For NiRuGe2 (Pmn2_1), the aim is a volume per atom of 13.4 Å³, within 0.1 Å³, and the pressure needed for it is sought through calculations with r2SCAN in GPAW 26.7.0. Runs could be performed at 0, 5, 10 and 15 GPa and at no other settings.

The first run, at 5 GPa, gives 13.7 Å³. The value so far was too high. Since pressure lowers the volume per atom, the next run moved to 15 GPa, which gave 13.1 Å³. By a linear estimate from the last two runs, the target lies at about 10.0 GPa. At 10 GPa, the nearest setting available, the value is 13.4 Å³. The result falls within the tolerance, which concluded the search.